# Selecting from crystals of space group P4/mmm by mean nearest-neighbour distance

Among 11 crystals of space group P4/mmm, one with a mean nearest-neighbour distance of 2.092 Å, within 0.040 Å, is sought. The mean nearest-neighbour distance is obtained with PBE in VASP, one candidate per run. The candidates and their known mean atomic mass are as follows.

```
candidate  mean atomic mass (u)
Al3Ga2Ni5                  51.4
SiTeH2                     39.4
Si2GeSn                    61.9
SnPbSeO2                   87.4
Sc2PN                      33.7
CsSrBrCl2                  74.3
Ti2AlCuO6                  28.2
CaFeO2                     32.0
BeHgS2                     68.4
Fe2Rh2N                    66.3
Cd3SnTe4                  120.8
```

Among crystals of space group P4/mmm, a higher mean atomic mass has mostly gone with a larger mean nearest-neighbour distance in earlier results. The choice of candidates follows this trend.

Sc2PN is calculated first and gives 2.477 Å. Since the value is above the target, a crystal with a lower mean atomic mass is chosen next. This is Ti2AlCuO6 (28.2 u), which gives 2.037 Å. The value falls short of the target, so the search moves to a higher mean atomic mass. CaFeO2, at 32.0 u, gives 2.075 Å. The result matches the target of 2.092 Å within the tolerance, so this crystal is the one sought.